## Target shear modulus: a search over crystals of space group P4/mmm that contain nitrogen

This section looks for a shear modulus of 109.25 GPa among 10 crystals of space group P4/mmm that contain nitrogen, with a tolerance of 3.00 GPa. Calculations use PBEsol in the unnamed plane-wave code and are done one by one. For each candidate, the formation energy from earlier calculations is shown in the table.

| candidate | formation energy (eV/atom) |
|---|---|
| YGaN2 | -0.7471 |
| YAlN2 | -1.1362 |
| ZrVN2 | -1.3986 |
| YInN2 | -0.7972 |
| GaInN2 | 0.1223 |
| HfTi2NbN4 | -1.7049 |
| Y2Sc5AlN8 | -1.7989 |
| ZrHf3N4 | -1.8914 |
| Li5TiAs2N | -0.7475 |
| Zr2HfTiN4 | -1.8742 |

For crystals of space group P4/mmm that contain nitrogen, a higher formation energy mostly goes with a lower shear modulus. The choice of candidate follows this. First candidate: ZrVN2. Result: 156.18 GPa. Too high. Next is YGaN2, whose formation energy is higher at -0.7471 eV/atom. The result is 106.01 GPa. From a straight line through the last two points, the target lies near a formation energy of -0.7892 eV/atom. We take YInN2, at -0.7972 eV/atom, and get 107.67 GPa. This crystal is the one that was looked for.